Finding the share of Si replaced by Cu that gives CoSi2 (fluorite) the wanted density of states near the Fermi level

Goal: the share of Si replaced by Cu that brings the density of states near the Fermi level of CoSi2 (fluorite) to 0.47 states/eV per atom, within 0.05 states/eV per atom. Each run is a calculation with PBE in VASP 6.6.1. The setup allows runs at 0, 12.5, 62.5, 87.5 and 100 %, with no settings in between or beyond these.

First run: at 0 %, the value is 0.34 states/eV per atom.

The starting point was the extreme setting, and the value it produced was too low. Because no setting lies further out, the remaining candidates are all on one side. Running 12.5 % gives 0.48 states/eV per atom.

This lies within the tolerance of the target, so the search ends here.

An interpolation between runs gives about 11.6 % for exactly 0.47 states/eV per atom.